### Biaxial strain in the (001) plane required for a target bulk modulus in ScInN2 (P-4m2)

Calculations with PBEsol in Quantum ESPRESSO are used to find the biaxial strain in the (001) plane at which ScInN2 (P-4m2) has a bulk modulus of 150.2 GPa, within 0.8 GPa. The available settings are limited to -2, -1, 0, +1 and +2 %.

The initial calculation is performed at 0 % and yields 141.4 GPa.

A second run at -2 % is needed, because the first value is too low and one run gives no direction. It yields 149.7 GPa. The target of 150.2 GPa is thereby met within the tolerance. No further runs are needed.